We search for the pressure that sets the longitudinal speed of sound of AlH3 (R-3c) to 8.93 km/s within 0.10 km/s. Each run uses PBEsol in Quantum ESPRESSO. Calculations are available only at 0, 5, 10, 15 and 20 GPa.

At 20 GPa, the first calculation yields 10.46 km/s. At the edge of the available range, the first setting gives a value above the target. The search is thus restricted to one side. Setting 15 GPa is tried next and yields 10.06 km/s. The last two runs define a straight line. This line meets the target at about 0.9 GPa. We use 0 GPa, the nearest available setting, and obtain 8.04 km/s. A linear estimate from the last two runs points to about 6.6 GPa. We run the closest available setting, 5 GPa. This yields 8.97 km/s. With this result inside the tolerance, the search stops.

The runs described above are collected below in the order performed.

```json
[
  {"pressure (GPa)": 20, "longitudinal speed of sound (km/s)": 10.46},
  {"pressure (GPa)": 15, "longitudinal speed of sound (km/s)": 10.06},
  {"pressure (GPa)": 0, "longitudinal speed of sound (km/s)": 8.04},
  {"pressure (GPa)": 5, "longitudinal speed of sound (km/s)": 8.97}
]
```